# Tuning the volume per atom of Ge2Sn2Te3Se (Cm) by strain along [001] under uniaxial stress

We seek the strain along [001] under uniaxial stress for which the volume per atom of Ge2Sn2Te3Se (Cm) equals 29.878 Å³ within 0.030 Å³. The calculations are done with PBE using VASP. Runs were possible only at the settings -1.5, -0.75, 0, +0.75 and +1.5 %.

The starting point is 0 %. It gives 29.603 Å³. The result so far is too low. It is known that stretching a crystal usually gives it more volume. The next run therefore uses +1.5 %. It gives 29.875 Å³. The result falls within the tolerance. In total, the search took two runs.